## Adjusting the biaxial strain in the (001) plane to reach a set density in ZrHf2TiO8 (P-4m2)

The aim was to find the biaxial strain in the (001) plane for which ZrHf2TiO8 (P-4m2) has a density of 6.559 g/cm³, to a tolerance of 0.006 g/cm³. Calculations were carried out with LDA in VASP. Runs are available at 0, +0.8, +1.6 and +2.4 % and at no other settings.

We began at 0 %, which yielded 6.639 g/cm³. The current result was too high, and given that stretching a crystal usually lowers its density, the appropriate next setting was +1.6 %. This run returned 6.562 g/cm³. With this value inside the tolerance, the search was concluded.